### Locating the biaxial strain in the (110) plane at which TiO2 (P4_2/mnm) attains a target volume per atom

Calculations with PBEsol, performed in ABINIT, are used to determine the biaxial strain in the (110) plane at which the volume per atom of TiO2 (P4_2/mnm) equals 10.90 Å³ to within 0.05 Å³. Within this study, a crystal can be evaluated at -3, -1.5, 0, +1.5 and +3 % only.

The first run, at 0 %, gives 10.36 Å³.

So far the value is too low. It is known that stretching a crystal usually gives it more volume. The search therefore moves to +1.5 %, and the result is 10.61 Å³.

According to a linear estimate based on the last two runs, the target should be met at about +3.2 %. At +3 %, the nearest setting that can be used, the result is 10.87 Å³.

The target of 10.90 Å³ is thereby met within the tolerance, and the search stops here.